### Search among crystals that contain niobium for a given elastic constant C44

Target: an elastic constant C44 of 71 GPa, within 5 GPa, among 8 crystals that contain niobium. Candidates are run one by one with PET-OMat-S in UPET.

Earlier calculations give the following formation energy for the candidates.

| candidate | structure | formation energy (eV/atom) |
|---|---|---|
| KNbH3 | cubic perovskite | 0.139 |
| Hf2TiNb2N5 | R3m | -1.470 |
| Ta2Nb3P5 | P-6m2 | -0.963 |
| Nb5Mo3 | R32 | 0.082 |
| KNbCuN2 | P-4m2 | -0.246 |
| HfNbCrN3 | P3m1 | -1.074 |
| Ta2NbMo2C5 | I4/mmm | -0.303 |
| Nb4CN3 | Pm-3m | -0.820 |

Earlier results for crystals that contain niobium show that those with a higher formation energy mostly have a lower elastic constant C44. This guides the choice here.

Calculated first, Ta2Nb3P5 has an elastic constant C44 of 182 GPa.

Too high. Next comes Nb5Mo3, with a higher formation energy of 0.082 eV/atom, giving 70 GPa.

This is the crystal the search was for, and no further candidate is checked.